### Finding the biaxial strain in the (001) plane that gives Cr2GaAuO4 (C2/m) the wanted volume per atom

Goal: find the biaxial strain in the (001) plane at which the volume per atom of Cr2GaAuO4 (C2/m) is 12.26 Å³, give or take 0.03 Å³. The calculations are done with SevenNet-0 in SevenNet 0.13.0. Only a fixed set of settings is available for runs, namely -2, -1, 0, +1 and +2 %.

The first result, at 0 %, is 11.99 Å³.

Running +1 % next gives 12.13 Å³. The choice of side comes from the fact that stretching a crystal usually gives it more volume, and the value before it was too low.

A linear estimate based on the last two runs lands at about +1.9 %. The run at the nearest setting, +2 %, gives 12.27 Å³.

The target of 12.26 Å³ is met within the tolerance, and the search ends here.